Picking, from crystals that contain lead, a crystal with a chosen minimum direct gap

Among 12 crystals that contain lead, we search for one with a minimum direct gap of 2.297 eV within 0.070 eV, calculating each candidate separately with PBE+rVV10L in VASP 6.6.1. The volume per atom of each candidate is known from earlier calculations and is listed in the table below.

```
candidate           structure  volume per atom (Å³)
PbTiO3       cubic perovskite                12.303
HfTiPb2O6              P4/mmm                13.254
Pb2TeSe                  P3m1                39.991
SnPbO3       cubic perovskite                13.877
PbZrO3       cubic perovskite                14.530
Si5PbN8                 F-43m                 9.483
PbAs2Te2Se2              R-3m                27.284
HfPbO3       cubic perovskite                14.184
PbTe                rock salt                34.548
TiSnPb2O6              P4/mmm                13.069
ZrPbBr2O2                P4mm                20.938
HgPbI4                   R-3m                40.045
```

Earlier results for crystals that contain lead show that those with a larger volume per atom mostly have a smaller minimum direct gap. This guides the choice of the next candidate.

We begin with PbTe and obtain 0.746 eV. As the value falls short of the target, the next candidate should have a smaller volume per atom. This is Si5PbN8, at 9.483 Å³, which gives 2.295 eV. Here we have found the crystal in question, and no further run is needed.